Among 10 crystals of three elements, one with a density of 5.80 g/cm³, within 0.20 g/cm³, is wanted. Calculations with PBEsol in SIESTA treat one candidate at a time. The table below lists the mean atomic masses of the candidates, which are already known.

```
candidate,mean atomic mass (u)
TaFeO4 (I-4m2),50.1
LaNi2Si2 (I4/mmm),62.5
Cu5AgSn2 (Amm2),82.9
AlCuPt2 (P4/mmm),120.2
AgMoO3 (cubic perovskite),50.4
Si3GeO8 (R3m),23.7
ZnSn2O3 (C2/m),58.5
ZnHg2Se3 (P3m1),117.2
LiNbO2 (P6_3/mmc),33.0
Fe2Co3Pd3 (P4mm),76.0
```

The choice is guided by a trend seen in earlier results for crystals of three elements. In these, the density is mostly higher where the mean atomic mass is higher. The search starts with ZnHg2Se3. The result is 7.37 g/cm³. Since the value is too high, the next candidate should have a lower mean atomic mass. For Cu5AgSn2 (82.9 u), the result is 9.40 g/cm³. The result for Cu5AgSn2 moved away from the target, against the rule of thumb. The mean atomic mass is evidently not all that counts. The search continues. The next candidate, TaFeO4, has a lower mean atomic mass of 50.1 u, since the last result was too high. It gives 6.83 g/cm³. The last two results define a straight line. It reaches the target at a mean atomic mass of roughly 37.0 u, so LiNbO2, at 33.0 u, is next. Its value is 5.77 g/cm³. With this result the target is met within the tolerance. This crystal is the answer, and the search took four runs.